## Effect of biaxial strain in the (010) plane on the volume per atom of Mn2TeSe (Cm), with a target value in view

At which biaxial strain in the (010) plane does the volume per atom of Mn2TeSe (Cm) reach 25.914 Å³, within 0.050 Å³? I answer this with PBEsol calculations in VASP 6.6.1. Available settings: -2, -1, 0, +1 and +2 %. Calculations at other settings are not possible.

I start at 0 % and obtain 25.438 Å³. The value so far is too low. Since stretching a crystal usually gives it more volume, I moved to +1 %, which gives 25.689 Å³. A linear estimate from the two latest runs gives about +1.9 %. The closest setting I can use is +2 %. It gives 25.938 Å³. That is within the tolerance, so the search ends here.